Lattice parameter a as a selection criterion for crystals of space group Pa-3

Among 13 crystals of space group Pa-3, one is sought whose lattice parameter a lies within 0.08 Å of 6.65 Å. The lattice parameter a is obtained candidate by candidate from WC calculations in SIESTA.

The known mean atomic masses of the candidates are as follows.

| candidate | mean atomic mass (u) |
|---|---|
| ZnSe2 | 74.44 |
| PtBi2 | 204.35 |
| PdAs2 | 85.42 |
| PtN2 | 74.36 |
| MgH2 | 8.77 |
| RuTe2 | 118.76 |
| HgSe2 | 119.51 |
| PbO2 | 79.73 |
| PtSb2 | 146.20 |
| AlSb | 74.37 |
| FeS2 | 39.99 |
| MgO2 | 18.77 |
| PtAs2 | 114.97 |

Earlier results for crystals of space group Pa-3 show that those with a higher mean atomic mass mostly have a larger lattice parameter a. This guides the choice of candidate.

1. The search begins with MgH2, which gives 4.79 Å.
2. The value lies below the target, so RuTe2, whose mean atomic mass of 118.76 u is higher, is calculated next, giving 6.45 Å.
3. Linear estimation from the last two results points to a mean atomic mass near 132.01 u. HgSe2, whose mean atomic mass is 119.51 u, is the closest left, and it gives 6.69 Å.

With the target of 6.65 Å met within the tolerance, the search ends here, after three runs, with this crystal.